## Screening films with (100) faces for a target ionisation energy

The task is to find, among 10 films with (100) faces, a crystal with an ionisation energy of 5.6 eV to within 0.1 eV. Each candidate is calculated in turn with PBE in CP2K 2026.2.

Values of the mean nearest-neighbour distance from earlier calculations are available for all candidates and appear in the table that follows.

```json
[
  {"candidate": "TiSiO4(100)", "crystal structure": "Pmn2_1", "film": "8.5 Å", "mean nearest-neighbour distance (Å)": 1.7396},
  {"candidate": "SrAgSeF(100)", "crystal structure": "P4/nmm", "film": "8.4 Å", "mean nearest-neighbour distance (Å)": 2.5434},
  {"candidate": "GeO2(100)", "crystal structure": "rutile", "film": "4.4 Å", "mean nearest-neighbour distance (Å)": 1.8424},
  {"candidate": "NbGaO4(100)", "crystal structure": "Cmmm", "film": "9.8 Å", "mean nearest-neighbour distance (Å)": 1.9212},
  {"candidate": "SiO2(100)", "crystal structure": "Pna2_1", "film": "5.1 Å", "mean nearest-neighbour distance (Å)": 1.6276},
  {"candidate": "ZrO2(100)", "crystal structure": "–", "film": "8 Å, O at the surface", "mean nearest-neighbour distance (Å)": 2.0221},
  {"candidate": "ZrHfO4(100)", "crystal structure": "Cmmm", "film": "10.2 Å", "mean nearest-neighbour distance (Å)": 2.0206},
  {"candidate": "HfO2(100)", "crystal structure": "P4_2/nmc", "film": "12.4 Å", "mean nearest-neighbour distance (Å)": 2.0400},
  {"candidate": "HfTiO4(100)", "crystal structure": "C2", "film": "4.9 Å", "mean nearest-neighbour distance (Å)": 1.8592},
  {"candidate": "TaSi2BiO8(100)", "crystal structure": "I-4m2", "film": "10.3 Å", "mean nearest-neighbour distance (Å)": 1.7372}
]
```

Previous results for films with (100) faces suggest that their ionisation energy mostly falls as the mean nearest-neighbour distance rises, being lower where the mean nearest-neighbour distance is larger. This relation guided which candidates were tried.

The search starts with ZrO2(100), for which the ionisation energy is 7.5 eV. Since the result lies above the target, we turn to a crystal with a larger mean nearest-neighbour distance, namely SrAgSeF(100) (2.5434 Å), which yields 3.7 eV. With the result too low, the search moves to HfO2(100), whose mean nearest-neighbour distance of 2.0400 Å is smaller, and obtains 5.6 eV. This crystal therefore meets the target of 5.6 eV, which completes the search after three runs.